**Setting the thickness of a film with (100) faces for a given minimum direct gap of Pb3O4 (Pbam)**

For Pb3O4 (Pbam), the thickness of a film with (100) faces is to be found at which the minimum direct gap comes to 3.009 eV, with a tolerance of 0.020 eV. The runs are done with HISS in the unnamed plane-wave code. The calculations were done on structures that had previously been relaxed with HSE06. No settings other than 6.8, 10.2, 13.6 and 17 Å are accessible for the runs.

At 6.8 Å, a value of 3.429 eV is found in the first run. Too high a value was returned by the first run, made at an extreme setting. This left settings on a single side, of which 13.6 Å was taken next. It gave 3.063 eV. Since the last step was in the right direction but too small, 17 Å is calculated next, yielding 3.012 eV. The target of 3.009 eV is reached within the tolerance. No further settings were tried.